Using RPBE in PySCF, the band gap is calculated for candidates from 10 crystals that contain tellurium in turn until one lies within 0.020 eV of 0.941 eV. The calculations use geometries relaxed earlier with r2SCAN. Each candidate's mean atomic mass is known beforehand and is given in the table below.

| candidate | mean atomic mass (u) |
|---|---|
| AgInTe2 (I-42d) | 119.5 |
| In2CdTe4 (I-42m) | 121.8 |
| ZnCdTe2 (P3m1) | 108.2 |
| SnPb2Te2Se (Cm) | 144.5 |
| In2CdTe4 (Ama2) | 121.8 |
| AlInAg2Te4 (I-4) | 108.5 |
| Al3InAg4Te8 (C2) | 103.0 |
| AlAgTe2 (I-42d) | 97.5 |
| AlIn3Ag4Te8 (C2) | 114.0 |
| In2CdTe4 (P1) | 121.8 |

The candidates are crystals that contain tellurium. For such crystals that contain tellurium, earlier results link a higher mean atomic mass with a smaller band gap in most cases. The choice relies on this link. The first candidate is AlIn3Ag4Te8, with a band gap of 0.447 eV. Since the value is below the target, a crystal with a lower mean atomic mass is chosen next. This is AlAgTe2 (97.5 u), which gives 1.272 eV. Joining the two most recent results by a straight line indicates a mean atomic mass of about 104.1 u. Among those left, Al3InAg4Te8 (103.0 u) lies nearest and gives 0.932 eV. This crystal is the one that was looked for, and the search ends here.